So we have 10 crystals that contain indium to pick from. Target formation energy: -1.0625 eV/atom, tolerance 0.0600 eV/atom. Calculations are PBE in VASP 6.6.1, one crystal at a time. For each candidate we already know the mean atomic mass. Here it is:

| candidate | structure | mean atomic mass (u) |
|---|---|---|
| Zn6InBi | R-3m | 89.51 |
| Sc2Al2InN5 | Cm | 32.87 |
| AlGa3In3Sb7 | R3m | 102.35 |
| InAg | WC type | 111.34 |
| InN | P6_3/mmc | 64.41 |
| In2Ag2TeSe3 | Fmm2 | 101.24 |
| InAgMo2O8 | I-4 | 45.22 |
| Al3In2B3N8 | Pm | 28.44 |
| Ga2In2As3P | Pm | 78.10 |
| InCo3AgBi | P-6m2 | 101.41 |

Earlier results on crystals that contain indium tell us something. Mean atomic masses and formation energies mostly rise together there. A higher mean atomic mass points to a higher formation energy. That guides the search. The first run is InCo3AgBi, and it gives 0.4688 eV/atom. Too high. So next we want a lower mean atomic mass. That's Sc2Al2InN5, at 32.87 u. It gives -1.0721 eV/atom. Good. This is the crystal we wanted.